Search of crystals of space group R-3 that contain oxygen for a given minimum direct gap

Among 8 crystals of space group R-3 that contain oxygen, one with a minimum direct gap of 8.6 eV, within 0.1 eV, is sought. Candidates are calculated one at a time with G0W0@PBE in VASP 6.6.1. Geometries come from a prior relaxation with PBE. Known mean atomic mass of the candidates:

| candidate | mean atomic mass (u) |
|---|---|
| Ba2LaTaO6 | 69 |
| MgSiO3 | 20 |
| CaSnB2O6 | 28 |
| Al2O3 | 20 |
| La2AlGaO6 | 47 |
| Al3GaO6 | 25 |
| LiNbO3 | 30 |
| Ba2LaSbO6 | 63 |

Among crystals of space group R-3 that contain oxygen, those with a higher mean atomic mass have mostly had a smaller minimum direct gap in earlier results, and the choice of candidates follows this. Starting with LiNbO3 gives 5.7 eV. Since the value is too low, the search moves to a lower mean atomic mass: MgSiO3 (20 u), giving 8.6 eV. This crystal meets the target 8.6 eV within the tolerance and ends the search after two runs.